The goal is a density of 8.01 g/cm³ for MnFe2Ni3 (P2/m), with a tolerance of 0.02 g/cm³. We vary the biaxial strain in the (001) plane and calculate each case with PBE in VASP 6.6.1. Only a fixed set of settings can be run: 0, +1, +2 and +3 %.

At 0 %, the starting point, the value comes out as 8.16 g/cm³.

Here the result is too high. Since stretching a crystal usually lowers its density, we can tell where to look rather than guess. The next run uses +2 %, and it yields 7.94 g/cm³.

The last two runs define a straight line. It meets the target at about +1.4 %, so we take the nearest setting, +1 %. The result is 8.05 g/cm³.

No available setting meets the target. Between the neighbours +1 % and +2 % the result crosses 8.01 g/cm³, but both miss it by more than the tolerance. The nearer one is +1 %, which gives 8.05 g/cm³. Drawing a straight line between them, we would expect the target at about +1.4 %.